## Tuning the minimum direct gap of Ba2Sc4ZrHfO12 (Pm) by pressure

At which pressure does the minimum direct gap of Ba2Sc4ZrHfO12 (Pm) reach 3.66 eV, within 0.01 eV? Calculations with PBEsol in Quantum ESPRESSO answer the question. Calculations are available only at 0, 4, 8 and 16 GPa.

At 0 GPa, the first calculation gives 3.62 eV. At the first setting, which lies at the edge of the range, the value was too low. The search continues on the only side left, with 4 GPa, and the result is 3.66 eV. That is close enough to the target of 3.66 eV, and the search stops here.